Adjusting the pressure to reach a target product of resistivity and mean free path in MoP (WC type)

The task was to determine the pressure that brings the product of resistivity and mean free path of MoP (WC type) to 11.00 ×10⁻¹⁶ Ω m² within 0.01 ×10⁻¹⁶ Ω m². I used PBEsol in VASP for this. As it stands, we can compute results at 0, 2, 4 and 6 GPa and at no other settings.

The calculation at 6 GPa, the first of the series, gave 10.88 ×10⁻¹⁶ Ω m². 4 GPa was tried next, because the first run, made at the end of the range of settings, gave a value that was too low and left candidates on one side only. It gave 10.95 ×10⁻¹⁶ Ω m². The last two runs, joined by a straight line, suggest about 2.6 GPa. At 2 GPa, the nearest setting available, the result was 11.00 ×10⁻¹⁶ Ω m². As this is within the tolerance, no further runs were needed. The search took three runs in total.